It was to be determined at which share of Pb replaced by Ba the density of PbO (Pbcm) comes to 8.443 g/cm³ within 0.200 g/cm³. Calculations were performed with VASP 6.6.1 at the r2SCAN+D3(BJ) level. Calculations can be performed only at the following settings: 0, 25, 50, 75 and 100 %.

The starting point was 100 %, for which 6.048 g/cm³ was found.

A value below the target was obtained in the first run, which used a setting at one end of the range. The search is therefore continued on the one remaining side, with 50 %. The result is 7.950 g/cm³.

The last step went in the right direction but not far enough. The next run was therefore made further on, at 0 %, and gave 9.562 g/cm³.

Drawing a straight line through the last two points yields about 35 % for the target. The next run was therefore performed at 25 %, giving 8.846 g/cm³.

The target of 8.443 g/cm³ is bracketed by the results for 25 % and 50 %, two neighbouring settings, yet it is not met within the tolerance by either. Of the two, 25 % comes closest, with 8.846 g/cm³. If a straight line is drawn between the results, the target is reached at about 36 %.